Biaxial strain in the (001) plane as a means of setting the mean nearest-neighbour distance of Li2TiO3 (C2/c)

This study identifies, by calculation, the biaxial strain in the (001) plane required for the mean nearest-neighbour distance of Li2TiO3 (C2/c) to equal 1.9979 Å within 0.0005 Å. All runs use CHGNet 0.3.0 as implemented in the chgnet package. Runs are available exclusively at -2.4, -1.6, -0.8 and 0 %, and no intermediate settings were examined.

Starting at 0 %, we obtain 2.0013 Å.

The result to date is too high. It is established that stretching a crystal usually moves its atoms apart, so the search continues with −0.8 %, for which a value of 1.9977 Å is obtained. Agreement with 1.9979 Å is thus achieved within the tolerance, concluding the search after two runs.